This section searches 12 crystals of three elements for a minimum direct gap of 1.62 eV, within 0.10 eV. Each candidate is calculated in turn with G0W0@PBE in ABINIT. Before these calculations, all structures were relaxed with PBEsol. The mean atomic mass is known for all candidates. The table lists it.

\begin{tabular}{lr}
\hline
candidate & mean atomic mass (u) \\
\hline
ScGaN2 (R-3m) & 35.67 \\
ZrGeO4 (Cmmm) & 37.98 \\
NaSnP (P6\_3mc) & 57.56 \\
KNbO3 (R3m) & 36.00 \\
Mg2ZnO3 (P-3m1) & 27.00 \\
CsCdCl3 (cubic perovskite) & 70.33 \\
SrHfS3 (cubic perovskite) & 72.46 \\
HgPbSe2 (P3m1) & 141.43 \\
GaInP2 (P-4m2) & 61.62 \\
Ba3SeS2 (P-6m2) & 92.51 \\
Cd2SeS (P-4m2) & 83.96 \\
CsSrCl3 (Cm) & 65.38 \\
\hline
\end{tabular}

The choice of candidates is guided by earlier results. For crystals of three elements, those with a higher mean atomic mass mostly have a smaller minimum direct gap.

A first calculation for NaSnP yields a minimum direct gap of 1.85 eV. The value is above the target. The next candidate should have a higher mean atomic mass. GaInP2 has 61.62 u, and it gives 1.61 eV. GaInP2 gives 1.61 eV, close enough to 1.62 eV. No further candidate is needed.